The aim here is to find the biaxial strain in the (0001) plane at which the density of CrNi3 (R-3m) equals 9.148 g/cm³ to within 0.020 g/cm³. The calculations use PET-OMat-S as implemented in UPET. Calculations are available only at -3.6, -2.4, -1.2 and 0 %.

A first calculation at 0 % yields 8.676 g/cm³. It is known that stretching a crystal usually lowers its density. Given a result that is too low, the search continued with -1.2 %, which gave 8.830 g/cm³.

A straight line through the last two runs reaches the target at about -3.7 %. The nearest available setting is -3.6 %, which gives 9.141 g/cm³. The value falls within the tolerance, which ends the search after three runs.